Finding the biaxial strain in the (100) plane that gives HfO2 (P2_1/c) a chosen in-plane stress

We look for the biaxial strain in the (100) plane at which HfO2 (P2_1/c) has an in-plane stress of -12.2 GPa, within 1.0 GPa, using PET-OMat-S in UPET 0.3.1. Runs are possible only at the following settings: -3, -1.5, +1.5 and +3 %.

The first run, at +1.5 %, gives 5.8 GPa. Because more stretching needs more tensile stress, a value that is too high calls for -1.5 % next. This run gives -6.5 GPa. From the last two runs, a linear estimate places the target at about -2.9 %. At -3 %, the nearest available setting, we obtain -12.4 GPa. That is within the tolerance, which ends the search after three runs.